A minimum direct gap of 0.891 eV, within 0.100 eV, is wanted from one of 9 crystals that contain hafnium. Calculations with PBEsol in the unnamed plane-wave code test the candidates one after another.

The table below shows the formation energy of each candidate, as found in earlier calculations.

| candidate | formation energy (eV/atom) |
|---|---|
| HfTiSi4N8 (Pm) | -1.183 |
| Sr2ZrHfO6 (P4/mmm) | -3.351 |
| HfGeO4 (P6_3mc) | -2.439 |
| Hf2GeO6 (P-3m1) | -2.666 |
| HfSi3C4 (P3m1) | -0.107 |
| HfTi3O8 (Immm) | -3.194 |
| Ba3HfTi2O9 (Cmmm) | -3.282 |
| HfSiSn2O8 (Cmmm) | -2.352 |
| HfO2 (P4_2/nmc) | -3.521 |

A guide for crystals that contain hafnium: when the formation energy is higher, the minimum direct gap is mostly smaller. Earlier results show this.

We start with Hf2GeO6, which gives 2.248 eV.

The value is too high. Next comes HfTiSi4N8, whose formation energy is higher, at -1.183 eV/atom. It gives 2.190 eV.

Since the value is too high, the next candidate has a higher formation energy. That is HfSi3C4, with -0.107 eV/atom. Its result is 0.886 eV.

This crystal fits. No further candidate is needed.